Which of 11 crystals of two elements has a volume per atom of 10.73 Å³, within 0.90 Å³? I calculated the volume per atom with SVWN5 in the unnamed code, one candidate at a time.

Below, each candidate is listed with its known mean atomic mass.

```
candidate    structure  mean atomic mass (u)
TlI          CsCl type                 165.6
BAs        zinc blende                  42.9
HgTe       zinc blende                 164.1
HfO2            Pca2_1                  70.2
AlN        zinc blende                  20.5
CdS        zinc blende                  72.2
PbTe         rock salt                 167.4
HfB2            P6/mmm                  66.7
SnO2            rutile                  50.2
KF           rock salt                  29.0
BN            wurtzite                  12.4
```

Among crystals of two elements, earlier results show that those with a higher mean atomic mass mostly have a larger volume per atom. I used this to guide the choice.

For the first candidate, PbTe, the volume per atom is 32.46 Å³.

Too high, so I looked for a lower mean atomic mass and took BAs (42.9 u). The result is 13.24 Å³.

The linear estimate from the last two results is a mean atomic mass of about 26.6 u. Among the remaining crystals, KF with 29.0 u is nearest, and its result is 17.20 Å³.

The rule of thumb failed for KF, whose result moved away from the target. The mean atomic mass is not the only factor, so I went on with the search. Since the result is too high, the next candidate has a lower mean atomic mass. I chose BN (12.4 u), which gives 5.75 Å³.

A straight line through the last two results puts the target at a mean atomic mass of about 19.6 u. Of the remaining candidates, AlN comes closest (20.5 u), and it gives 10.23 Å³.

This crystal meets the target of 10.73 Å³, and I ended the search here.